Biaxial strain in the (10-10) plane needed to reach a target density in ZrTi2N3 (P-3m1)

At which biaxial strain in the (10-10) plane does the density of ZrTi2N3 (P-3m1) reach 6.501 g/cm³, within 0.020 g/cm³? This is answered here by calculations with PBEsol in VASP 6.6.1. For this question, results exist at -3, -1.5, 0, +1.5 and +3 % only.

The first run, at 0 %, gives 6.248 g/cm³.
The value so far is too low. Since stretching a crystal usually lowers its density, the next setting to try is -3 %, which gives 6.499 g/cm³.
That result is close enough to the target of 6.501 g/cm³, and no further runs are needed.